Using mBJ as run in VASP 6.6.1, calculations are performed for Sr2HfTiO6 (P4/mmm) at several values of the pressure until its minimum direct gap lies within 0.006 eV of 3.260 eV. Before these calculations, the structures were relaxed with a different method, PBE. It should be kept in mind that the runs are restricted to the settings 0, 3, 6 and 9 GPa.

The search begins at 0 GPa, where the result is 3.179 eV.

The search began at one of the two extreme settings, and the value obtained there was too low. This leaves only the settings on a single side as options, and 6 GPa was run next. It gave 3.263 eV.

This is close enough to the target to end the search, which took two runs in total.